For Ti3GeO8 (Cmmm), the biaxial strain in the (010) plane required for a mean nearest-neighbour distance of 1.9505 Å within 0.0030 Å is located by successive PBE runs in Quantum ESPRESSO. Calculations are available only at the following settings: -2.4, -1.2, 0, +1.2 and +2.4 %.

Starting at 0 %, the calculation returns 1.9389 Å. It is known that stretching a crystal usually moves its atoms apart. As the value so far is too low, the search moves to +1.2 %, which gives 1.9516 Å. This lies within the tolerance, and the search ends.